For SrCaTi2O6 (Amm2), we look for the biaxial strain in the (001) plane that brings the mean nearest-neighbour distance to 2.0093 Å, within 0.0010 Å. Each run uses r2SCAN in the unnamed plane-wave code. The settings we can actually compute are -3, -2, -1 and 0 %, and that is the full list.

We begin with 0 %, which gives 2.0158 Å.

Right now we are too high. Here the physics helps: stretching a crystal usually moves its atoms apart. That points us to −2 %, which gives 2.0012 Å.

The linear estimate from the last two runs puts the target at about −0.9 %. So we go to −1 %, the nearest setting we have, which gives 2.0090 Å.

Close enough: the result sits within the tolerance, so the search ends here.